We want the pressure at which InNi2 (P6_3/mmc) has a density of 9.65 g/cm³, to within 0.02 g/cm³. To find it we run r2SCAN in VASP at several settings. Calculations can be done at 0, 2, 4, 6 and 8 GPa, and at no other setting.

At 0 GPa the result is 9.42 g/cm³. The value so far is too low. Since pressure raises the density, the next setting to try is 2 GPa, which gives 9.54 g/cm³. The linear estimate from the two latest results is about 3.8 GPa. At 4 GPa, the nearest available setting, the result is 9.65 g/cm³. The result lies within the tolerance, and we stop the search at this point.